This section finds, by PBEsol calculations in Quantum ESPRESSO, the pressure at which the band gap of Al4GaIn3O12 (R3) comes within 0.02 eV of 2.93 eV. Calculations are available only at 0, 5, 10 and 20 GPa.

The search begins at 0 GPa with a result of 2.72 eV. The value from the first run, taken at the outermost setting, was too low. This left one side of the range open, and 10 GPa was tried next, with the result 2.94 eV. This is within the tolerance of the target, and the search ends.